At which biaxial strain in the (010) plane does Ga3InO6 (Cm) have a density of 5.49 g/cm³? We accept a deviation of 0.02 g/cm³. The calculations use MACE-MPA-0 in MACE 0.3.16. You can run the calculation at 0, +1.5, +3 and +4.5 %, but at no other setting.

The first run is at +1.5 %. It gives 5.75 g/cm³. With +3 % we get 5.63 g/cm³. We chose this setting because the last value was too high and stretching a crystal usually lowers its density. A straight line through the last two runs reaches the target at about +4.7 %. The nearest available setting is +4.5 %. It gives 5.50 g/cm³. This lies within the tolerance. The search took three runs.